Tuning the volume per atom of V2RuMo (Heusler) by pressure

Sought: the pressure that gives V2RuMo (Heusler) a volume per atom of 13.688 Å³ ± 0.020 Å³. Method: SCAN. Program: VASP 6.6.1. Calculations are available only at 0, 1.5, 3, 4.5 and 6 GPa.

The search begins at 3 GPa with a result of 13.534 Å³.
It is known that pressure lowers the volume per atom. As the value so far is too low, the search continued with 0 GPa. The result was 13.690 Å³.
This meets the target within the tolerance. No further runs were made.
Interpolation between the runs puts the exact value of 13.688 Å³ at about 0.04 GPa.